Which of the crystals that contain hydrogen reaches the target minimum direct gap

The target is a minimum direct gap of 5.34 eV, within 0.20 eV, among 12 crystals that contain hydrogen. We evaluate the candidates singly with SCAN in GPAW. Before these calculations, we relax the crystal structures with PBEsol. The table lists the mean atomic mass of each candidate, which is already known.

```
candidate                 mean atomic mass (u)
MgZnHF3 (Cmcm)                              25
Sr2HN (R-3m)                                48
SrGaSiH (P3m1)                              47
KSrH3 (cubic perovskite)                    26
MgH2 (rutile)                                9
K2MgH2F2 (I4/mmm)                           20
MgHgHF3 (Cmcm)                              47
SrGaSnH (P3m1)                              69
SrGaGeH (P3m1)                              58
NaAgH2F4 (C2/m)                             26
Ca2HN (R-3m)                                24
AlH3 (Pnnm)                                  8
```

The search draws on earlier results for crystals that contain hydrogen, in which the minimum direct gap is mostly smaller where the mean atomic mass is higher.

For KSrH3, the first candidate, we obtain a minimum direct gap of 2.23 eV.

Since the value lies below the target, we choose a lower mean atomic mass and calculate MgH2 (9 u), which gives 5.23 eV.

This crystal meets 5.34 eV, and the search concludes.